At which biaxial strain in the (0001) plane does the maximum zone-centre phonon frequency without LO shift of Sb2TeSeS (R3m) come to 231.65 cm⁻¹, within 0.60 cm⁻¹? We answer this with MACE-MPA-0+D3(BJ) runs in MACE 0.3.16. The setup allows runs at -0.75, 0, +0.75 and +1.5 % and at no other settings.

We begin with 0 %, which yields 235.93 cm⁻¹. Above target, direction unknown. Second run at +1.5 %: 228.04 cm⁻¹. Drawing a straight line through the last two points puts the target near +0.81 %. At +0.75 %, the nearest option, we obtain 231.90 cm⁻¹. This is within the tolerance, so the search stops here.